Screening of crystals that contain oxygen for a target value of transverse speed of sound

For 9 crystals that contain oxygen, the task is to find one whose transverse speed of sound equals 2.6 km/s within 0.1 km/s, by calculating the transverse speed of sound of single candidates in MACE 0.3.16 with MACE-MPA-0. The candidates and their previously known mean atomic masses are as follows.

| candidate | structure | mean atomic mass (u) |
|---|---|---|
| LaNbAlPbO6 | F-43m | 56 |
| Zn4SiGe3O12 | R3 | 35 |
| SiGeSn2O8 | Immm | 39 |
| NaNdZr2O6 | Fm-3m | 45 |
| In4AsPO10 | P1 | 45 |
| La3MgO | Pm-3m | 91 |
| Si2Ge2SN4O | Cm | 31 |
| CuO | P4_2/mmc | 40 |
| Zn2HgO3 | P3m1 | 63 |

The choice of candidates is guided by earlier results for crystals that contain oxygen, in which a higher mean atomic mass mostly goes with a lower transverse speed of sound.

Starting with Zn4SiGe3O12, a value of 4.1 km/s was obtained. As the last result is too high, LaNbAlPbO6, with a higher mean atomic mass (56 u), was calculated next and gave 2.8 km/s. A linear estimate from the last two points places the target near a mean atomic mass of 59 u. The closest remaining candidate is Zn2HgO3, at 63 u, which yielded 1.9 km/s. The range from 56 u to 63 u is indicated for the mean atomic mass of the wanted crystal by the results so far and by the rule used to guide the search. No untried candidate is found in that range, so the search is closed without a result. The closest value obtained was that of LaNbAlPbO6, 2.8 km/s.